Among 11 crystals that contain aluminium, the task is to find one with a transverse speed of sound of 5.2 km/s, within 0.1 km/s. The transverse speed of sound is calculated with PBE in the unnamed code, one candidate at a time. Earlier calculations give the mean nearest-neighbour distance of each candidate, as listed below.

| candidate | mean nearest-neighbour distance (Å) |
|---|---|
| TiNbAl2Ru4 (R-3m) | 2.637 |
| Al3As2P (I-4m2) | 2.438 |
| AlCo (CsCl type) | 2.470 |
| YAl5N6 (C2/m) | 2.047 |
| Al2CdS4 (spinel) | 2.458 |
| Sc3Al2N5 (Immm) | 2.121 |
| AlInPt5 (P4/mmm) | 2.615 |
| LuAl2GaO6 (R3) | 1.943 |
| GaAlAs2 (Pmn2_1) | 2.481 |
| ScAl2In3N6 (P31m) | 1.999 |
| TiAlC2 (P4/mmm) | 2.153 |

Among crystals that contain aluminium, a larger mean nearest-neighbour distance has mostly gone together with a lower transverse speed of sound in earlier results, and the search uses this to choose the next candidate.

The first candidate is YAl5N6, and its transverse speed of sound comes out at 5.7 km/s.

Since the value is too high, the next choice is TiAlC2, with a larger mean nearest-neighbour distance of 2.153 Å. The result is 5.2 km/s.

With this result, the search for a crystal near 5.2 km/s is complete.